Matching a wanted volume per atom within crystals that contain niobium

Candidates: 8 crystals that contain niobium. Target volume per atom: 12.847 Å³, within 0.200 Å³. Method: PET-OMat-S+D3(BJ) in UPET, one candidate at a time.

Each candidate's mean atomic mass is listed below. No calculation is needed for it.

```
candidate	mean atomic mass (u)
La3NbO7 (Cmcm)	56.5
TaNbP2O10 (Pm)	35.4
TaNbSb2O10 (Pm)	48.4
NbP (I4_1md)	61.9
Ta3NbSe16I2 (F222)	97.9
TaNbP2 (Pc)	84.0
TaNbAs2O10 (Pm)	41.7
TaNb2VO10 (Amm2)	41.3
```

Earlier results for crystals that contain niobium show a trend. Those with a higher mean atomic mass mostly have a larger volume per atom. This guides the choice.

The opening candidate, TaNb2VO10, yields 16.690 Å³.

The value lies above the target. A candidate with a lower mean atomic mass is needed. TaNbP2O10, at 35.4 u, gives 12.751 Å³.

This is the crystal that was looked for. The search took two runs.